PBEsol calculations in the unnamed code, one candidate at a time, are used to find which of 11 films with (001) faces that contain selenium reaches a work function of 4.748 eV within 0.020 eV. Each candidate's mean nearest-neighbour distance, taken from earlier calculations, is listed in the table.

```
candidate,crystal structure,film,mean nearest-neighbour distance (Å)
IrSnSe(001),P2_1/c,8.9 Å,2.4698
TiSe(001),Pnma,6.2 Å,2.5223
GaMo4Se8(001),F-43m,10.1 Å,2.4316
FeAsSe(001),P2_1/c,10.8 Å,2.2685
Te11Se(001),C2,17.7 Å,2.8706
Co3Se4(001),C2/m,5.3 Å,2.1808
MnSe2(001),Pa-3,8.7 Å,2.3632
Zn2Sn2SeO5(001),–,"12 Å, Se at the surface",2.0288
CuPSe(001),Pnma,5.4 Å,2.1796
Mn3Te2Se4(001),–,"9 Å, Te at the surface",2.4554
CsSeO4(001),I4_1/amd,3.6 Å,1.9437
```

Earlier results show that films with (001) faces that contain selenium with a larger mean nearest-neighbour distance mostly have a smaller work function. The selection follows this trend.

The first candidate, TiSe(001), gives 3.986 eV. The result falls short of the target. Next is FeAsSe(001), with a smaller mean nearest-neighbour distance of 2.2685 Å, which yields 4.952 eV. The linear estimate is a mean nearest-neighbour distance of about 2.3221 Å. MnSe2(001), whose mean nearest-neighbour distance is 2.3632 Å, comes nearest and gives 4.762 eV. This crystal is the one sought, and the search ends.